## Tuning the in-plane stress of Cs2SnI6 (Fm-3m) by biaxial strain in the (001) plane

This study addressed the biaxial strain in the (001) plane required for an in-plane stress of −0.26 GPa in Cs2SnI6 (Fm-3m), within 0.02 GPa. The in-plane stress was calculated with PET-MAD-S 1.6 using UPET. Only the settings -1.5, -0.75, +0.75 and +1.5 % were available for the calculations.

The search began at +1.5 %, which gave 0.15 GPa.

The value obtained so far was too high. Since more stretching needs more tensile stress, the search moved to +0.75 %, which gave 0.06 GPa.

A linear estimate from the last two runs placed the target near −1.92 %. The run at −1.5 %, the closest available setting, yielded −0.25 GPa.

The target of −0.26 GPa was thus met within the tolerance, and no further runs were made.